**Finding the pressure at which ZnAu2GeS4 (I-42m) reaches a chosen density**

Using VASP 6.6.1 and PBE, we search for the pressure at which ZnAu2GeS4 (I-42m) reaches a density of 6.75 g/cm³ within 0.03 g/cm³. Calculations are available only at the following settings: 0, 1.5, 3, 4.5 and 6 GPa.

At 3 GPa, the first result is 6.52 g/cm³. Physics tells us that pressure raises the density. With the current value too low, the search moves to 4.5 GPa, which gives 6.64 g/cm³. Next, a straight line through the two latest points suggests about 5.9 GPa. The nearest available choice, 6 GPa, yields 6.76 g/cm³. That value lies close enough to the target of 6.75 g/cm³, and the search stops after three runs.